Strain normal to the plane of PbSe (rock salt) as a function of biaxial strain in the (001) plane

At which biaxial strain in the (001) plane does PbSe (rock salt) attain a strain normal to the plane of 0.164 %, to within 0.030 %? This was determined from revTPSS calculations performed with VASP 6.6.1. Calculations are available only at the following settings: -2, -1, +1 and +2 %.

The first run, at +1 %, gives -0.165 %. Because a crystal that is stretched in a plane usually gets thinner across it, a value that is too low indicates on which side the target lies. The next run was therefore made at -2 % and yielded 0.327 %. A straight line through the last two runs reaches the target at about -1.0 %. The nearest available setting, -1 %, gives 0.163 %. This lies within the tolerance of the target value, and the search therefore stops here.

The following table gathers the runs described above, arranged in the order in which they were made.

| strain (%) | normal strain (%) |
|---|---|
| 1 | -0.165 |
| -2 | 0.327 |
| -1 | 0.163 |